## Matching a target longitudinal speed of sound within a set of crystals that contain lead

The task is to identify, among 11 crystals that contain lead, a crystal whose longitudinal speed of sound equals 2.23 km/s within 0.08 km/s. Calculations are performed with PET-MAD-S 1.6 in UPET 0.3.1 for one candidate at a time. The starting point is the volume per atom of the candidates, taken from earlier calculations and given in the following table.

| candidate | structure | volume per atom (Å³) |
|---|---|---|
| GePb3Se4 | Pm-3m | 28.067 |
| Si4Ge4SnPb3 | P1 | 26.621 |
| ZnCu2PbSe2S2 | Fmm2 | 22.284 |
| PbSeO3 | P2_1/m | 15.952 |
| Nb6SnPb | Pm-3 | 18.987 |
| RbPbI3 | Cmcm | 44.394 |
| GeSn2Pb3 | P3m1 | 36.426 |
| PtPb2 | fluorite | 25.835 |
| CdPb3Te2Se2 | R3m | 30.516 |
| Si3Pb3N8 | R-3m | 11.692 |
| Au2Pb | cubic Laves | 21.835 |

Earlier results for crystals that contain lead show that those with a larger volume per atom mostly have a lower longitudinal speed of sound, and this guides the choice of the next candidate.

The calculation for Nb6SnPb, the first candidate, yields 4.73 km/s. This is too high, so the next candidate should have a larger volume per atom. We choose RbPbI3, whose volume per atom is 44.394 Å³, and obtain 2.25 km/s. This crystal thus meets the target within the tolerance, which concludes the search after two runs.